For LiHO (P4/nmm), the number of layers giving an ionisation energy of 4.886 eV, with a tolerance of 0.010 eV, was searched for. The calculations were carried out at the PBE level using CP2K 2026.2. The crystal structures had been relaxed beforehand with r2SCAN+D3(BJ). Only the settings 1, 2, 3 and 5 layers can be used for the runs.

The search was started at 1 layer. The result was 5.080 eV.

A value above the target was obtained in the first run, which used a setting at one end of the range. The search is therefore continued on the one remaining side, with 3 layers. The result is 4.884 eV. The tolerance is met, and the search is concluded with two runs in total.